# Screening crystals that contain cobalt for a target density of states at the Fermi level

The question was which of 15 crystals that contain cobalt had a density of states at the Fermi level of 0.32 states/eV per atom, within 0.04 states/eV per atom. I calculated the density of states at the Fermi level for one candidate at a time with PBEsol in VASP.

The mean nearest-neighbour distance of each candidate was already known from earlier calculations:

| candidate | structure | mean nearest-neighbour distance (Å) |
|---|---|---|
| TiCo2 | cubic Laves | 2.447 |
| CoPdRuSi6 | I4mm | 2.361 |
| Y2MnCoPb2 | P-4m2 | 2.817 |
| Ti3Co3SiGe2 | P-6 | 2.397 |
| MnCoF4 | Cmmm | 2.029 |
| V4CoRu | P4/mmm | 2.403 |
| MgCoO2 | R-3m | 2.081 |
| Ti3Co3SiGe2 | P-62m | 2.420 |
| MgCoTe2 | P-4m2 | 2.543 |
| CoRhRu | P3m1 | 2.537 |
| Hf3Co3SiGe2 | P-62m | 2.497 |
| CoPdSi2 | P2_1 | 2.379 |
| Fe2CoAg | Pmmm | 2.435 |
| FeCo3 | Cu3Au type | 2.464 |
| CoNiSi2Ge2 | R-3m | 2.340 |

In earlier results for crystals that contain cobalt, the density of states at the Fermi level was mostly higher when the mean nearest-neighbour distance was larger, which I used to pick the next candidate. The search began with TiCo2, for which I got 1.44 states/eV per atom. The result was above the target, so the next candidate needed a smaller mean nearest-neighbour distance. I chose MgCoO2 (2.081 Å), which gave 0.70 states/eV per atom. Too high, so I moved to a smaller mean nearest-neighbour distance and tried MnCoF4, whose mean nearest-neighbour distance is 2.029 Å. The result was 0.34 states/eV per atom. That was within the tolerance of the target, so this crystal was the one I was looking for.